We look for a density of 8.7 g/cm³, within 0.1 g/cm³, among 13 crystals of space group Cmmm that contain germanium. Each candidate gets its own PBEsol calculation in VASP.

Already known for all candidates is the mean atomic mass, listed here:

\begin{tabular}{lr}
\hline
candidate & mean atomic mass (u) \\
\hline
CeLuMgGe2 & 96.93 \\
HfGe2SnO8 & 47.54 \\
TiGe2SnO8 & 36.65 \\
HfGe3Sn2S9 & 61.49 \\
NbGe3O8 & 36.57 \\
CdAuGe8 & 89.04 \\
ZrGe2O & 63.12 \\
SrHfCu8Ge2 & 76.64 \\
HfTiCu2Ge2 & 83.12 \\
HfGe3O8 & 43.70 \\
CaMgHfGe2 & 77.63 \\
V2GeO & 47.63 \\
ZrGe2SnO8 & 40.27 \\
\hline
\end{tabular}

Among crystals of space group Cmmm that contain germanium, those with a higher mean atomic mass mostly have a higher density. We use this trend to choose the next candidate.

1. For the first candidate, ZrGe2SnO8, the density is 6.1 g/cm³.
2. The value falls short. A higher mean atomic mass should help, so HfTiCu2Ge2 (83.12 u) is next. It gives 9.2 g/cm³.
3. A straight line through the last two results puts the target at a mean atomic mass of about 76.21 u. Of the remaining candidates, SrHfCu8Ge2 comes nearest, at 76.64 u. It gives 8.7 g/cm³.

Its result lies within the tolerance of the target value, 8.7 g/cm³. This crystal is the one sought.